### Finding the biaxial strain in the (001) plane at which ZrTi2Pb3O9 (P4mm) reaches a given strain normal to the plane

The question is this. At which biaxial strain in the (001) plane does the strain normal to the plane of ZrTi2Pb3O9 (P4mm) reach 8.8 %, within 0.6 %? Calculations with PBEsol in VASP 6.6.1 will answer it. The choice of setting is limited. A run can be made at -3, -1.5, +1.5 and +3 % only.

The first setting is −1.5 %. It gives 3.5 %.

The current value is too low. We recall that a crystal that is stretched in a plane usually gets thinner across it. This points to −3 % as the next setting, and the calculation gives 8.5 %. This lies within the tolerance of the target, so the search ends.